This section searches 10 crystals with the cubic Laves structure for one whose shear modulus equals 86.0 GPa, allowing a deviation of 3.0 GPa. Each candidate is calculated separately in UPET with PET-OMat-S.

Values of the mean nearest-neighbour distance, obtained in earlier calculations, are available for all candidates and are given below.

| candidate | mean nearest-neighbour distance (Å) |
|---|---|
| Cu2Ag | 2.597 |
| TaZn2 | 2.658 |
| HfFe2 | 2.597 |
| NbRu2 | 2.700 |
| NaCu2 | 2.699 |
| MgAg2 | 2.922 |
| Au2Pb | 3.033 |
| TaCo2 | 2.512 |
| Li2Pb | 2.990 |
| KPb2 | 3.585 |

In selecting candidates, use is made of the observation, based on earlier results for crystals with the cubic Laves structure, that a larger mean nearest-neighbour distance is mostly associated with a lower shear modulus. The search begins with KPb2, for which the calculation gives 0.8 GPa. To raise the result, a candidate with a smaller mean nearest-neighbour distance is selected, namely MgAg2 (2.922 Å). It yields 17.5 GPa. This value is too low, so a crystal with a smaller mean nearest-neighbour distance is considered next: TaCo2, whose mean nearest-neighbour distance is 2.512 Å. It gives 115.0 GPa. Drawing a straight line through the two most recent results, the target corresponds to a mean nearest-neighbour distance of roughly 2.634 Å. Among the candidates left, TaZn2, with 2.658 Å, lies closest, and its calculation gives 87.3 GPa. The deviation from the target lies within the tolerance. This crystal is accordingly the one sought, found after four runs.